Searching crystals of space group P-6m2 for a chosen volume per atom

Our target is a volume per atom of 12.7 Å³, with a tolerance of 0.6 Å³, somewhere among 12 crystals of space group P-6m2. We calculate the candidates one by one with r2SCAN+rVV10 in VASP. Each candidate's mean atomic mass is known in advance. The values are:

```json
[
  {"candidate": "NbSnS4", "mean atomic mass (u)": 56.64},
  {"candidate": "In2IN", "mean atomic mass (u)": 92.64},
  {"candidate": "WMoTe4", "mean atomic mass (u)": 131.70},
  {"candidate": "WMo3S8", "mean atomic mass (u)": 60.68},
  {"candidate": "BeAg2SiC2", "mean atomic mass (u)": 46.14},
  {"candidate": "B3PN2", "mean atomic mass (u)": 15.24},
  {"candidate": "Al3Ir", "mean atomic mass (u)": 68.29},
  {"candidate": "WMoO4", "mean atomic mass (u)": 57.30},
  {"candidate": "Ga2IN", "mean atomic mass (u)": 70.09},
  {"candidate": "GaSb2P3", "mean atomic mass (u)": 67.69},
  {"candidate": "Al2IN", "mean atomic mass (u)": 48.72},
  {"candidate": "CdSnO2", "mean atomic mass (u)": 65.78}
]
```

In earlier results for crystals of space group P-6m2, the volume per atom has mostly been larger where the mean atomic mass is higher, so the mean atomic mass serves as a guide for picking candidates.

1. For the first candidate, GaSb2P3, the calculation gives 24.7 Å³.
2. The target lies below this result, so the search continues with BeAg2SiC2, which has a lower mean atomic mass of 46.14 u. It yields 12.7 Å³.

Its result is within the tolerance, so the search stops here with this crystal as the answer.